**Picking a crystal with a given band gap from crystals of space group P3m1 that contain oxygen**

This search goes through 11 crystals of space group P3m1 that contain oxygen to find one with a band gap of 2.6 eV, within 0.2 eV. The band gap is calculated for one candidate at a time, using revPBE in FLEUR. The crystal structures had been relaxed with PBE before these calculations.

We already have the mean atomic mass for each candidate, so we list it here:

| candidate | mean atomic mass (u) |
|---|---|
| LaYO3 | 55.16 |
| Mg2ZnCdO4 | 36.30 |
| YTiO3 | 36.95 |
| MgZnO2 | 30.42 |
| La2YScO6 | 50.77 |
| YScO3 | 36.37 |
| La2YAlO6 | 48.97 |
| GaCuO2 | 41.32 |
| FeNiO2 | 36.63 |
| LuYO3 | 62.37 |
| La2LuYO6 | 63.77 |

For crystals of space group P3m1 that contain oxygen, earlier results suggest that the mean atomic mass and the band gap tend to rise together: a higher mean atomic mass mostly means a larger band gap. That guides which candidate to try. Our first calculation is for MgZnO2. The result is 1.8 eV. That is too low. The next candidate, Mg2ZnCdO4, has a higher mean atomic mass (36.30 u) and gives 0.9 eV. For Mg2ZnCdO4, the value went the wrong way despite the rule of thumb. Clearly the mean atomic mass does not tell the whole story, but we keep going. To bring the value up, we choose a crystal with a higher mean atomic mass, namely La2YAlO6 (48.97 u). The result is 2.7 eV. This is close enough to the target of 2.6 eV, so the search ends with this crystal after three runs.